**Finding the biaxial strain in the (110) plane for a set volume per atom in ZnSiAs2 (I-42d)**

Runs with HSE06 in VASP determine the biaxial strain in the (110) plane at which ZnSiAs2 (I-42d) has a volume per atom of 21.197 Å³, within 0.050 Å³. Only the settings -3.6, -2.4, -1.2 and 0 % are available for this search.

The first run, at 0 %, gives 21.587 Å³. So far the result is too high, and stretching a crystal usually gives it more volume. The next run therefore uses -1.2 % and yields 21.224 Å³. This lies within the tolerance, so the search stops here.